The question is at which share of Ag replaced by Li the volume per atom of AgHF2 (R-3m) reaches 10.20 Å³, within 0.10 Å³. I answered it with PBEsol calculations in VASP. The set of possible settings is fixed: 0, 25, 50, 75 and 100 %.

I started at 25 %, which gives 12.36 Å³.

Too high, and one result says nothing about the direction. The next run, at 0 %, gives 13.81 Å³.

That moved away from the target, so I switched to 75 %, on the opposite side, which gives 9.88 Å³.

The results at 25 % and 75 % fall on either side of the target, so 50 % was chosen between them. It gives 10.48 Å³.

Neither 50 % nor 75 % gets within the tolerance of the target value 10.20 Å³, although the target lies between their results and no setting lies between them. 50 % is nearer, at 10.48 Å³. Linear interpolation between the two gives about 62 %.